**Searching among sheets that contain tin for a target ionisation energy**

Among 8 sheets that contain tin, the aim is to find one with an ionisation energy of 6.25 eV, within 0.04 eV, calculating one candidate at a time with r2SCAN in GPAW.

Earlier calculations give the mean nearest-neighbour distance of each candidate, as listed below.

```
candidate      mean nearest-neighbour distance (Å)
SnI2                                         3.204
ZrTiSn2S8                                    2.501
SnSeS                                        2.630
TiSnS4                                       2.477
Pt2SnTe2Se2S2                                2.508
HfPt2SnS8                                    2.430
Sc2Sn2S5                                     2.685
PtSnTe4                                      2.740
```

Within sheets that contain tin, earlier results show that the ionisation energy is mostly lower where the mean nearest-neighbour distance is larger. This tendency guides the selection.

Starting with HfPt2SnS8, the calculation gives 6.59 eV.

Too high a result points to a larger mean nearest-neighbour distance, and SnSeS, at 2.630 Å, is calculated next, yielding 6.51 eV.

To bring the value down, the next candidate is PtSnTe4, whose mean nearest-neighbour distance is larger at 2.740 Å. The result is 5.02 eV.

A straight line through the last two results puts the target at a mean nearest-neighbour distance of about 2.649 Å. Of the candidates left, Sc2Sn2S5 comes nearest at 2.685 Å, and it gives 5.73 eV.

After four runs, the search ends without a match. Going by the results so far and the rule that guided the search, the wanted crystal should have a mean nearest-neighbour distance between 2.630 Å and 2.685 Å, yet none of the untried candidates falls in that range. The closest result was that of SnSeS, with 6.51 eV.